A target maximum atomic spin moment among films that contain platinum

Here we search among 13 films that contain platinum for one with a maximum atomic spin moment of 3.993 μB, within 0.100 μB. Each candidate is calculated in turn with PBE in VASP.

From earlier calculations, the density of states near the Fermi level of each candidate is already known, and the table below lists these values.

```
candidate,crystal structure,film,DOS within 0.2 eV of the Fermi level (states/eV per atom)
Ti4PtSi3(001),–,"10 Å, Pt at the surface",0.91
Mn3Pt5Re2Sb5(110),–,"11 Å, Re at the surface",0.50
Al3CoPt4(001),–,"10 Å, Co at the surface",0.61
MnGaFePt(110),F-43m,8.5 Å,1.01
CuAuPtRu(110),Pmm2,6.7 Å,1.16
CoNiPt(100),Imm2,6.6 Å,1.21
NiPt2Mo(100),–,"9 Å, Ni at the surface",1.16
Ni2Pt3(001),–,"10 Å, Ni at the surface",1.50
Ni2Pt(100),Immm,6.7 Å,1.59
Fe2NiPt3(001),P2/m,19.8 Å,1.03
Fe2PdPt(110),P4/mmm,3.8 Å,1.05
Fe5Ni4Pt(110),Pmmm,6.3 Å,0.88
MnPtTe2(10-10),P-3m1,11.1 Å,0.48
```

Earlier results for films that contain platinum show that those with a higher density of states near the Fermi level mostly have a smaller maximum atomic spin moment, and we use this to guide the choice.

For the first candidate, MnPtTe2(10-10), the calculation gives 4.158 μB.

The value is too high. Mn3Pt5Re2Sb5(110) has a higher density of states near the Fermi level, namely 0.50 states/eV per atom, so it comes next, giving 4.006 μB.

The value agrees with the target within the tolerance, and the search is complete after two runs.